This search covers 10 crystals that contain calcium. The goal is a minimum direct gap of 3.61 eV, within 0.10 eV. Each candidate is calculated in turn with PBEsol in Quantum ESPRESSO. Before these calculations, all structures had been relaxed with PBE. Below is the mean atomic mass of each candidate, known before the search.

```
candidate,mean atomic mass (u)
CaTiO3 (Amm2),27.2
CaZn2TeS2 (Imm2),60.4
CaRh2O4 (spinel),44.3
CaBe3O4 (Amm2),16.4
SrCaZr2O6 (P4/mmm),40.6
CaSc2SnO6 (R3),34.5
Ca4ZnO5 (I4/mmm),30.6
CaSc2HfO6 (R3),40.4
Sr2CaMoO6 (Fm-3m),40.7
CaMgAsI (Pmm2),66.6
```

For crystals that contain calcium, earlier data link mean atomic mass and minimum direct gap in opposite directions. A higher mean atomic mass mostly comes with a smaller minimum direct gap. The search follows this link.

The search starts with CaMgAsI. The result is 1.27 eV.

This is too low. So a crystal with a lower mean atomic mass is next: CaSc2HfO6, with 40.4 u. It gives 4.50 eV.

The linear estimate for the mean atomic mass is about 47.6 u. Of the remaining crystals, CaRh2O4 is closest, at 44.3 u. The value is 1.28 eV.

A straight line through the last two results puts the target at a mean atomic mass of about 41.5 u. Of the crystals left, Sr2CaMoO6 comes nearest, with 40.7 u. It gives 2.07 eV.

The result is below the target. The next candidate should have a lower mean atomic mass. That is SrCaZr2O6, at 40.6 u, which gives 3.57 eV.

This crystal is the one that was searched for.